Which of 12 crystals that contain nitrogen has a density of 13.7 g/cm³, within 0.4 g/cm³? The candidates were calculated one at a time with PBE in SIESTA to answer this. The candidates are listed below together with their mean atomic mass, known in advance.

<table>
<tr><th>candidate</th><th>mean atomic mass (u)</th></tr>
<tr><td>HfTaN2 (P-6m2)</td><td>96.9</td></tr>
<tr><td>ZrWMo2N4 (P2/m)</td><td>65.4</td></tr>
<tr><td>YScB2N4 (P2/m)</td><td>26.4</td></tr>
<tr><td>Ga4As3N (Cmmm)</td><td>64.7</td></tr>
<tr><td>TiPtN2 (R-3m)</td><td>67.7</td></tr>
<tr><td>YGa2N3 (Cm)</td><td>45.1</td></tr>
<tr><td>Y2Sc2InN5 (I4mm)</td><td>45.3</td></tr>
<tr><td>SiGe5N8 (Pm)</td><td>35.9</td></tr>
<tr><td>Zr2NbN3 (P-3m1)</td><td>52.9</td></tr>
<tr><td>Sc3GaN4 (R-3m)</td><td>32.6</td></tr>
<tr><td>HfN (NiAs type)</td><td>96.2</td></tr>
<tr><td>VWN2 (Imm2)</td><td>65.7</td></tr>
</table>

Earlier results for crystals that contain nitrogen show that those with a higher mean atomic mass mostly have a higher density, and this guided the choice of candidates. YGa2N3 is taken first, and its density comes to 5.3 g/cm³. To raise the value, the search moves to a higher mean atomic mass and takes HfTaN2 (96.9 u), which gives 14.3 g/cm³. Drawing a straight line through the last two points gives a mean atomic mass of roughly 93.4 u for the target, and the nearest remaining candidate, HfN (96.2 u), yields 13.5 g/cm³. The value is close enough to 13.7 g/cm³ to identify this crystal as the one sought, after three runs.